Calculations with PBEsol in the unnamed code were used to find the thickness of a film with (100) faces that brings the band gap of WO3 (P4/ncc) to 1.89 eV within 0.08 eV. Within this data set, the setting takes the values 5.2, 7.9, 10.5 and 13.1 Å only.

The search starts at 10.5 Å, with a result of 1.49 eV. This is below the target. A single run does not show which direction to take, so a second run was made at 5.2 Å, giving 2.72 eV. The target is bracketed by the runs at 5.2 Å and 10.5 Å. A run at 7.9 Å, between them, yields 1.90 eV. This meets the target within the tolerance, so the search terminates.